This section asks what biaxial strain in the (001) plane brings the density of Zr2HfTiO8 (C222) to 5.64 g/cm³. A tolerance of 0.01 g/cm³ applies, and the calculations use PBEsol in VASP. Runs can be carried out at -3, -2, -1 and 0 %, and at no other setting.

At 0 %, the first calculation gives 5.55 g/cm³.

Because stretching a crystal usually lowers its density, the search can respond to a value that is too low in a definite way. It continues with -2 %. That run gives 5.64 g/cm³.

This lies within the tolerance of the target, and the search ends.